Our goal here: a volume per atom of 22.975 Å³ for SnS2 (CdI2 type), within 0.010 Å³, by choosing the right strain along [1-100] under uniaxial stress. All runs are done with r2SCAN+D3(BJ) in VASP. The settings we are able to run are -1, -0.5, 0, +0.5 and +1 %, and no others.

Starting at 0 %, we obtain 22.916 Å³. We know that stretching a crystal usually gives it more volume. With the current value too low, that points towards +1 %, and the run there gives 23.024 Å³. The linear estimate from the last two runs is about +0.55 %. At +0.5 %, the nearest available setting, we get 22.969 Å³. The result lies within the tolerance, which completes the search.